### Crystals that contain oxygen selected by band gap

Calculations with r2SCAN+D4 in the unnamed code, carried out for one candidate at a time, are used to find which of 13 crystals that contain oxygen has a band gap of 1.89 eV within 0.10 eV.

Already known for all candidates is the mean atomic mass, shown in the table below.

| candidate | structure | mean atomic mass (u) |
|---|---|---|
| In2O3 | corundum | 56 |
| Cu2O | Pn-3m | 48 |
| SrO | CsCl type | 52 |
| PbZrO3 | Amm2 | 69 |
| BaSnO3 | cubic perovskite | 61 |
| SnO | Pmn2_1 | 67 |
| AgNO3 | R3c | 34 |
| SiO2 | P4_12_12 | 20 |
| Ga2O3 | corundum | 37 |
| SrO2 | I4/mmm | 40 |
| SrSnO3 | Pm-3m | 51 |
| K2CO3 | C2/c | 23 |
| As2O3 | P2_1/c | 40 |

In earlier work on crystals that contain oxygen, crystals with a higher mean atomic mass were mostly found to have a smaller band gap. The search uses this tendency to select candidates.

The search begins with AgNO3, whose band gap comes out as 2.21 eV. Since the result is too high, Ga2O3 is chosen next for its higher mean atomic mass (37 u). Its calculation yields 3.65 eV. For Ga2O3, the value departs from the target rather than approaching it. The mean atomic mass thus accounts for only part of the variation, and further candidates are needed. As the result exceeds the target, the next candidate has a higher mean atomic mass. This is SrO, at 52 u, which gives 3.31 eV. The value lies above the target. The search therefore moves to SnO, with a higher mean atomic mass of 67 u, and obtains 1.73 eV. Since the result is too low, BaSnO3 is chosen next for its lower mean atomic mass (61 u). Its calculation yields 1.65 eV. The calculation for BaSnO3 contradicts the rule of thumb, moving the result away from the target. Other factors besides the mean atomic mass play a role, and the search continues. As the result falls short of the target, the next candidate has a lower mean atomic mass. This is In2O3, at 56 u, which gives 1.84 eV. This crystal is therefore the one sought, and the search ends.